Among 11 crystals that contain cadmium, which one has a bulk modulus of 38.2 GPa, within 1.0 GPa? We calculate the bulk modulus one candidate at a time with PET-OMAD-S in UPET 0.3.1.

Each candidate's mean nearest-neighbour distance is already known from earlier calculations, and the table below lists them:

```json
[
  {"candidate": "CdHgS2", "structure": "P6_3mc", "mean nearest-neighbour distance (Å)": 2.53},
  {"candidate": "Zn2CdHg7Te10", "structure": "P1", "mean nearest-neighbour distance (Å)": 2.74},
  {"candidate": "Cd2As3P", "structure": "C2", "mean nearest-neighbour distance (Å)": 2.43},
  {"candidate": "Mg4Cd4Te3SeS4", "structure": "Imm2", "mean nearest-neighbour distance (Å)": 2.55},
  {"candidate": "CdSnBiP", "structure": "R3m", "mean nearest-neighbour distance (Å)": 2.61},
  {"candidate": "CsCdSb", "structure": "P4/nmm", "mean nearest-neighbour distance (Å)": 3.21},
  {"candidate": "Zn3CdS4", "structure": "P-43m", "mean nearest-neighbour distance (Å)": 2.35},
  {"candidate": "SrCaCd4P4", "structure": "C2/m", "mean nearest-neighbour distance (Å)": 2.68},
  {"candidate": "ZnCdTe2", "structure": "P-4m2", "mean nearest-neighbour distance (Å)": 2.69},
  {"candidate": "Zn3Cd2SeS4", "structure": "R3m", "mean nearest-neighbour distance (Å)": 2.37},
  {"candidate": "ZnCd3HgSe5", "structure": "Cc", "mean nearest-neighbour distance (Å)": 2.54}
]
```

For crystals that contain cadmium, earlier results show that the mean nearest-neighbour distance and the bulk modulus mostly move in opposite directions, with a larger mean nearest-neighbour distance going along with a lower bulk modulus, and that guides the search.

The first candidate is SrCaCd4P4, with a bulk modulus of 55.8 GPa. The result is too high, so a crystal with a larger mean nearest-neighbour distance comes next: Zn2CdHg7Te10, with a mean nearest-neighbour distance of 2.74 Å. It gives 41.9 GPa. The value lies above the target. A crystal with a larger mean nearest-neighbour distance should help, so CsCdSb (3.21 Å) is next, giving 18.0 GPa. Let me sum up where we are. The rule behind the search, together with the results in hand, narrows the mean nearest-neighbour distance of the crystal we need to the range from 2.74 Å to 3.21 Å. None of the remaining untried candidates sits inside it, so the search stops here. The closest value we saw was 41.9 GPa, and it belongs to Zn2CdHg7Te10.